Calculations with r2SCAN in VASP were used to find at which pressure the lattice parameter a of In3Ni2Pd (Cmmm) came to 5.34 Å, within 0.01 Å. The runs were restricted to the following settings: 0, 3, 6 and 12 GPa.

The run at 12 GPa came first and gave 5.28 Å.

6 GPa was tried next and gave 5.34 Å. It had been chosen because the value was too low and because pressure usually shortens the lattice parameters.

This was within the tolerance, and the search ended.